Candidates among crystals of space group C2 with a prescribed longitudinal speed of sound

Sought: a crystal among 9 crystals of space group C2 whose longitudinal speed of sound is 3.2 km/s, within 0.1 km/s. The longitudinal speed of sound is obtained with MACE-MPA-0+D3(BJ) in MACE 0.3.16, for one candidate at a time.

For each candidate, the mean nearest-neighbour distance had already been calculated. These values are collected in the table below.

| candidate | mean nearest-neighbour distance (Å) |
|---|---|
| Si2GeO6 | 1.64 |
| AlGaP2Se8 | 2.26 |
| Cs2BiSbO4 | 2.29 |
| Al3AsP2O12 | 1.62 |
| In2CdSe2S2 | 2.54 |
| AlGaCu2Te2Se2 | 2.46 |
| GeC3O8 | 1.41 |
| LuInSi2O7 | 1.73 |
| SiSn2PbO8 | 1.91 |

In the earlier results for crystals of space group C2, the longitudinal speed of sound was mostly lower for crystals whose mean nearest-neighbour distance is larger. This trend guided the order in which candidates were examined. First, Cs2BiSbO4 is calculated, giving a longitudinal speed of sound of 2.6 km/s. With the result too low, AlGaP2Se8 is taken next, as its mean nearest-neighbour distance of 2.26 Å is smaller. It gives 3.2 km/s. The target 3.2 km/s is thereby met, so this crystal was taken as the one looked for.